Among 13 point defects in crystals that contain carbon, a change in volume per atom of 0.78 % (tolerance 0.10 %) is sought. Each candidate is calculated in turn with SevenNet-0 using SevenNet. Earlier calculations give the distance to the site's neighbours of each candidate:

```
candidate  crystal structure                      defect  mean distance to neighbours (Å)
Na2PdC2                P-3m1   B-doped, cell of 30 atoms                           1.3921
GeC              zinc blende   N-doped, cell of 32 atoms                           2.0191
Si4GeC3                P-43m                       25% N                           1.9296
WSiC2                 P6_3mc  Nb-doped, cell of 32 atoms                           2.1356
TaNbC                   P2/m  Sn-doped, cell of 24 atoms                           2.5896
SiGeSn2C4              P-4m2  In-doped, cell of 32 atoms                           2.2052
Si4Ge3C                P-43m  Al-doped, cell of 32 atoms                           1.9828
TaNbC2                  Pmm2   P-doped, cell of 32 atoms                           2.4616
Ti2Si3C5                P3m1                      25% Nb                           2.0921
Na2CO3                  C2/m                     12.5% B                           1.3855
Ge5C3                   Pmm2                     8.33% P                           2.3299
HfSiC2                  P3m1                     16.7% P                           2.4379
SiSn5C6                 P31m   P-doped, cell of 36 atoms                           2.4275
```

Among point defects in crystals that contain carbon, a larger distance to the site's neighbours mostly goes with a larger change in volume per atom, according to earlier results. The search uses this.

1. Starting with Sn-doped TaNbC gives a change in volume per atom of 1.54 %.
2. The value is above the target, so HfSiC2 with 16.7% P comes next. Its distance to the site's neighbours, 2.4379 Å, is smaller, and its result is 7.63 %.
3. With HfSiC2 with 16.7% P, the result went the wrong way, so the distance to the site's neighbours is not all that counts. The search goes on from here. To bring the value down, B-doped Na2PdC2 is taken next, with a smaller distance to the site's neighbours of 1.3921 Å. It gives 1.10 %.
4. This is too high, so the next candidate has a smaller distance to the site's neighbours: Na2CO3 with 12.5% B, with 1.3855 Å. It gives 0.73 %.

It matches the target of 0.78 %. Search complete after four runs.